In this example, runs with HSE06 in VASP 6.6.1 are made at different settings of biaxial strain in the (001) plane until the band gap of GaInSb2 (P-4m2) lies within 0.006 eV of 0.748 eV. Before these calculations, the structures had been relaxed with a different method, LDA. Runs can be carried out at -1, -0.5, 0, +0.5 and +1 %, and at no other setting.

At -0.5 %, the starting point, the result is 0.729 eV. The result falls short of the target, but from one run alone the direction of change is unknown. A second run at 0 % gives 0.710 eV. A straight line through the last two points puts the target near -1.00 %. We run at -1 %, the nearest available setting, and obtain 0.747 eV. This is within the tolerance, so the search ends.